### Biaxial strain in the (0001) plane required for a target volume per atom in Ge3Sn (R3m)

Search over biaxial strain in the (0001) plane for Ge3Sn (R3m). Goal: volume per atom 25.32 Å³ ± 0.04 Å³. Each run uses PBEsol in VASP. Runs are available only at -1, -0.5, 0, +0.5 and +1 %.

At 0 % the result is 25.71 Å³. The last result was too high. Given that stretching a crystal usually gives it more volume, −0.5 % is chosen next. It yields 25.52 Å³. From a straight line through the two latest results, the target is expected near −1.03 %. At −1 %, the nearest setting available, the result is 25.32 Å³. The result lies within tolerance. Total: three runs.